**Control of the volume per atom of TiWO4 (Cmmm) by the biaxial strain in the (010) plane**

At which biaxial strain in the (010) plane does the volume per atom of TiWO4 (Cmmm) reach 11.446 Å³, within 0.030 Å³? PBE calculations in VASP answer this. Calculations are available only at the following settings: -2, -1, 0, +1 and +2 %.

The search begins at +1 %, with a result of 11.266 Å³. It is known that stretching a crystal usually gives it more volume. As the value is too low, the search moves to +2 % and obtains 11.440 Å³. With this value inside the tolerance, the search is complete after two runs.